### Finding the pressure at which AgPN2 (I-42d) reaches a target lattice parameter a

Which pressure gives AgPN2 (I-42d) a lattice parameter a of 4.78 Å, within 0.01 Å? Runs with PET-OMAD-S in UPET are carried out until this is settled. The setup permits calculations at 0, 4, 8, 12 and 16 GPa, and no other values can be chosen.

The first run, at 0 GPa, gives 4.84 Å. Because the current value is too high and pressure usually shortens the lattice parameters, the setting is moved accordingly. The run at 4 GPa gives 4.81 Å.

According to a straight line through the last two points, the target lies at roughly 8.0 GPa. At 8 GPa, the nearest available setting, the value is 4.78 Å. This result lies within the tolerance of the target, and the search ends here.